For AlCuO2 (P6_3/mmc), we seek the biaxial strain in the (10-10) plane at which the mean nearest-neighbour distance comes to 1.9099 Å within 0.0020 Å, using MACE-MPA-0 calculations in MACE 0.3.16. Calculations are available only at -0.8, 0, +0.8 and +1.6 %, so the answer must be chosen from these settings.

Starting at +0.8 % gives 1.8983 Å. It is known that stretching a crystal usually moves its atoms apart. The present value is too low, so the search moves to +1.6 % and obtains 1.9085 Å. The target of 1.9099 Å is thereby reached within the tolerance, after two runs in total.